The question is which of 11 crystals that contain nickel reaches a mean nearest-neighbour distance of 1.94 Å to within 0.03 Å. Candidates are calculated one after another with PBEsol in VASP.

The mean atomic mass of each candidate is already known and is listed below.

| candidate | mean atomic mass (u) |
|---|---|
| NbMnNiIr (Pmm2) | 99.69 |
| Co2Ni3 (Immm) | 58.79 |
| Co2NiRuSi8 (I4/mmm) | 41.86 |
| Ni3Si2Ge (Pm) | 50.81 |
| Al8CoNi4Cu (P2/m) | 40.94 |
| MnFeNi2 (P-6m2) | 57.04 |
| ZrCo2NiGe4 (Pm) | 69.79 |
| Ni2CuO4 (spinel) | 34.99 |
| Na2MnNiO4 (I-4m2) | 27.95 |
| MgInNi2 (I4/mmm) | 64.13 |
| Zr2NiAg (P4/mmm) | 87.25 |

The choice is guided by earlier results for crystals that contain nickel: in most of them, a higher mean atomic mass is accompanied by a larger mean nearest-neighbour distance.

Candidate 1: Al8CoNi4Cu. Result: 2.42 Å. Above target. Next: Na2MnNiO4, lower mean atomic mass (27.95 u). Result: 1.93 Å. This crystal meets the target of 1.94 Å, which concludes the search after two runs.